Exercise: tuning the density of Li4NiHg2Sn (R3m) through the strain along [0001] under uniaxial stress

We want the strain along [0001] under uniaxial stress at which Li4NiHg2Sn (R3m) has a density of 7.70 g/cm³. A deviation of up to 0.01 g/cm³ is acceptable. The calculations use r2SCAN in VASP. The allowed settings are -0.8, 0, +0.8 and +1.6 %, and no others.

Start with a run at 0 %. This gives 7.67 g/cm³. Physics helps here: stretching a crystal usually lowers its density. The current value is too low. So we move to -0.8 %. Its result is 7.71 g/cm³. The tolerance is met. The search took two runs.